## Si2CN4 (Aea2): finding the biaxial strain in the (001) plane that gives a chosen volume per atom

Which biaxial strain in the (001) plane brings the volume per atom of Si2CN4 (Aea2) to 13.31 Å³, within 0.05 Å³? Calculations with MACE-MPA-0+D3(BJ), carried out in MACE 0.3.16, settle this. Calculations can be run only at the settings -2.4, -1.2, 0, +1.2 and +2.4 %.

The first run, at 0 %, gives 13.40 Å³. The value so far is too high. It is known that stretching a crystal usually gives it more volume. The next setting is therefore -1.2 %, on the side this points to. It gives 13.16 Å³. Between the neighbouring settings -1.2 % and 0 %, the result passes the target of 13.31 Å³. Neither setting comes within the tolerance. The closest value belongs to 0 % and is 13.40 Å³. An estimate by straight-line interpolation gives about -0.4 % for the target.